What we want is the pressure at which ZnCdSeS (P3m1) has a lattice parameter a of 3.944 Å, give or take 0.004 Å. To find it, we run PET-OMAD-S calculations in UPET 0.3.1. Our options for the calculation are 0, 1, 2 and 4 GPa. Any answer has to be one of these.

Starting with 0 GPa, the result is 4.029 Å.

Here is the reasoning. The value is too high, and pressure usually shortens the lattice parameters. Following that, we pick 2 GPa and get 3.983 Å.

A linear estimate from the last two runs points to about 3.7 GPa. Taking the nearest available setting, 4 GPa, we get 3.943 Å.

So we are within the tolerance of the target and can stop here.

Below is every run from the steps above, kept in the order they happened.

```
pressure (GPa)  a (Å)
0               4.029
2               3.983
4               3.943
```